It is to be determined which of 11 palladium-doped crystals reaches a substitution energy of 0.6 eV, with a tolerance of 0.1 eV. The calculations are run one candidate at a time in UPET 0.3.1, with PET-MAD-S 1.6.

Values of distance to the site's neighbours, known for each candidate from previous calculations, are summarised in the following table.

```
candidate,crystal structure,defect,mean distance to neighbours (Å)
TaCo2Ir,P4/mmm,"Pd-doped, cell of 32 atoms",2.64
AgAu7,Fm-3m,"Pd-doped, cell of 32 atoms",2.90
LaInCu2,Heusler,"Pd-doped, cell of 32 atoms",2.99
SiGeO4,Cmmm,"Pd-doped, cell of 24 atoms",1.96
Ca4Ag2PbBi,R-3m,"Pd-doped, cell of 32 atoms",3.48
ZrCdCu2,Heusler,"Pd-doped, cell of 32 atoms",2.80
RuO2,P4_2/mnm,"Pd-doped, cell of 24 atoms",2.05
AuSn,NiAs type,"Pd-doped, cell of 32 atoms",2.80
YIr2,cubic Laves,"Pd-doped, cell of 24 atoms",2.70
AlAg,P2/m,"Pd-doped, cell of 32 atoms",2.85
Mo,bcc,"Pd-doped, cell of 32 atoms",2.78
```

Previous calculations on palladium-doped crystals mostly show a lower substitution energy for those with a larger distance to the site's neighbours. The search was guided accordingly.

The search is started with Pd-doped Ca4Ag2PbBi. Its substitution energy is found to be -0.4 eV.

With the result below the target, Pd-doped LaInCu2 is calculated next, as its distance to the site's neighbours of 2.99 Å is smaller. This yields -0.9 eV.

Against the rule of thumb, Pd-doped LaInCu2 led further from the target, which shows that more than the distance to the site's neighbours matters. The search is continued nonetheless. With the result below the target, Pd-doped TaCo2Ir is calculated next, as its distance to the site's neighbours of 2.64 Å is smaller. This yields 0.6 eV.

The target of 0.6 eV is met within the tolerance, so this crystal is the one that was looked for.